# Determination of the share of Te replaced by Se that gives FeTe2 (Pnnm) a prescribed formation energy

The question considered here is at which share of Te replaced by Se the formation energy of FeTe2 (Pnnm) reaches -0.28 eV/atom, to within 0.01 eV/atom. It is answered by calculations with PBEsol in the unnamed plane-wave code. Calculations can be performed only at the following settings: 0, 25, 50, 75 and 100 %.

The initial run is made at 0 %. It gives -0.26 eV/atom. The search began at a setting at the edge of the range, where the value proved too high. This leaves settings on a single side, of which 50 % comes next. Its result is -0.34 eV/atom. As 0 % and 50 % give results on opposite sides of the target, the next run is placed between them, at 25 %. Its result is -0.28 eV/atom. The result is thus close enough to the target, and the search is complete after three runs.